Finding the share of O replaced by N that gives RuWO5 (Amm2) a chosen density of states near the Fermi level

At which share of O replaced by N does the density of states near the Fermi level of RuWO5 (Amm2) come to 0.273 states/eV per atom, within 0.004 states/eV per atom? This is answered with PBE in SIESTA 5.4.2. Before these calculations, the structures were relaxed with PBEsol. Values can be obtained at 0, 5, 10 and 20 %, but not in between.

Starting at 10 %, the value is 0.286 states/eV per atom. This is too high. One run does not show which way to go. So a second run is made at 0 %. It gives 0.256 states/eV per atom. A straight line through the last two points crosses the target at about 5.7 %. The run at 5 %, the nearest setting, gives 0.275 states/eV per atom. This meets the target of 0.273 states/eV per atom within the tolerance. The search is complete.

All runs described above are collected in the following table. They appear in the order of calculation.

| share replaced (%) | DOS within 0.4 eV of the Fermi level (states/eV per atom) |
|---|---|
| 10 | 0.286 |
| 0 | 0.256 |
| 5 | 0.275 |